The question was which of 9 crystals of space group Pmn2_1 that contain fluorine came to a formation energy of −1.02 eV/atom, within 0.06 eV/atom. Candidates were calculated one after the other with PBEsol in VASP. The mean atomic mass of each candidate was already known:

```
candidate   mean atomic mass (u)
AgAsF4                     43.13
Cs4PF                      96.94
MnNF                       29.31
KAsF4                      31.67
AgBiF4                     65.47
NaAsF4                     28.98
Ca3MgOF6                   24.96
Cs3KP2O6F2                 45.27
LiSbBr2F2                  54.42
```

Among crystals of space group Pmn2_1 that contain fluorine, a higher mean atomic mass had mostly gone with a higher formation energy in earlier results. The search was steered by this.

Started with LiSbBr2F2, which gave −1.76 eV/atom.

Result too low. Moved to a higher mean atomic mass with AgBiF4 (65.47 u): −1.92 eV/atom.

The run on AgBiF4 did not follow the rule of thumb and took the result away from the target. Other factors besides the mean atomic mass were at work. The search went on. To bring the value up toward the target, a higher mean atomic mass was tried: Cs4PF, at 96.94 u, which gave −0.98 eV/atom.

Its result lay within the tolerance, so this was the crystal looked for. The search ended after three runs.